# A target band gap for NbAlPb2O6 (P4/mmm) and the biaxial strain in the (110) plane that yields it

This search concerns NbAlPb2O6 (P4/mmm). We want its band gap to come to 3.20 eV, within 0.01 eV, by choosing the biaxial strain in the (110) plane. Each setting is calculated with PBE0@PBE in GPAW. Structure relaxation was done separately, with PBEsol. The calculations can be done only at 0, +1.2, +2.4 and +3.6 %.

The first setting tried is 0 %. It yields 2.99 eV.

The first run was made at an extreme setting. Its result was too low. That leaves only the settings on one side. The next choice is +1.2 %, which gives 3.10 eV.

The last two runs give a linear estimate of about +2.3 %. The nearest available setting is +2.4 %. There we get 3.19 eV.

This result matches 3.20 eV within the tolerance. So the search is complete.